# Selecting from crystals that contain arsenic by minimum direct gap

To find a crystal among 13 crystals that contain arsenic with a minimum direct gap of 0.685 eV, within 0.060 eV, the candidates were calculated one by one with HSE06+D3(BJ), using VASP. Prior to these calculations, r2SCAN had been used to relax the crystal structures. The table below gives the mean atomic mass of every candidate, which was known beforehand.

<table>
<tr><th>candidate</th><th>structure</th><th>mean atomic mass (u)</th></tr>
<tr><td>In3SbAsP</td><td>Pm</td><td>95</td></tr>
<tr><td>Ga2InAs3</td><td>P6_3mc</td><td>80</td></tr>
<tr><td>BaAgAs</td><td>P6_3/mmc</td><td>107</td></tr>
<tr><td>Ga4Sb3As</td><td>Cm</td><td>90</td></tr>
<tr><td>Ga2In4As3P3</td><td>Cm</td><td>76</td></tr>
<tr><td>GaIn2SbAs2</td><td>Imm2</td><td>95</td></tr>
<tr><td>Ga3In2As5</td><td>R3m</td><td>81</td></tr>
<tr><td>GaIn2Sb2As</td><td>Imm2</td><td>103</td></tr>
<tr><td>Ga2InAsP2</td><td>Cm</td><td>65</td></tr>
<tr><td>Al5InSb5As</td><td>Cm</td><td>78</td></tr>
<tr><td>Al2InAs2P</td><td>P3m1</td><td>58</td></tr>
<tr><td>BeSnAs2</td><td>I-42d</td><td>69</td></tr>
<tr><td>Al2GaSbAs2</td><td>P3m1</td><td>66</td></tr>
</table>

Earlier results for crystals that contain arsenic showed that those with a higher mean atomic mass mostly had a smaller minimum direct gap, and this guided the choice of candidates.

The first candidate was Al5InSb5As, whose minimum direct gap came out as 1.280 eV. As the result lay above the target, In3SbAsP was taken next for its higher mean atomic mass of 95 u, and it gave 0.221 eV. The last two results, joined by a straight line, pointed to a mean atomic mass of about 88 u. The nearest remaining candidate, Ga4Sb3As with 90 u, gave 0.466 eV. Based on a linear estimate from the last two results, the target corresponded to a mean atomic mass of about 86 u. Next came Ga3In2As5, the nearest remaining candidate (81 u), which gave 0.594 eV. As the result lay below the target, Ga2InAs3 was taken next for its lower mean atomic mass of 80 u, and it gave 0.689 eV. This crystal met the target within the tolerance, which concluded the search after five runs.